## Finding the thickness of a film with (100) faces that gives CdAg2SiTe4 (I-42m) a target ionisation energy

We look for the thickness of a film with (100) faces at which CdAg2SiTe4 (I-42m) has an ionisation energy of 5.15 eV, within 0.01 eV, using PBEsol calculations in VASP. Calculations are available only at the following settings: 6.3, 9.4, 12.5 and 15.7 Å.

The search begins at 12.5 Å, with a result of 5.44 eV. The value is above the target, but the direction is not yet known, so we try 15.7 Å. This gives 5.45 eV. Since the last step led away from the target, we turn to 9.4 Å and obtain 5.19 eV. The direction was right, the step too small. A run at 6.3 Å, further on, gives 5.15 eV. This lies within the tolerance of the target, so the search ends after four runs.